Goal: find, among 12 crystals of space group Cm, a crystal whose band gap is 5.3 eV give or take 0.2 eV. Method: mBJ, code: VASP, one crystal per run. We did not relax the structures again here. They come from an earlier relaxation with PBE. The candidates and their known mean atomic mass are listed in the table below.

| candidate | mean atomic mass (u) |
|---|---|
| Al4SbAsP2 | 45.82 |
| ScAl2GaSiO8 | 24.98 |
| In4SbAsP2 | 89.74 |
| Ga4SbAsP2 | 67.19 |
| AlGa3O6 | 33.21 |
| KNaPt4Se3S3 | 97.96 |
| TaNbSe5 | 95.53 |
| Al2SbP | 51.67 |
| Al2Ga2SiO8 | 26.88 |
| Ga2In3As2P3 | 72.67 |
| Rb6AlTlO6 | 60.01 |
| YAlGaN3 | 37.94 |

Earlier results tell us that for crystals of space group Cm, the band gap is mostly smaller when the mean atomic mass is higher. That guides the choice here.

We begin with Rb6AlTlO6 and obtain 2.9 eV.

The result is below the target. We move to a lower mean atomic mass and pick ScAl2GaSiO8 (24.98 u), which gives 5.3 eV.

That is within the tolerance, so this is the crystal we were looking for.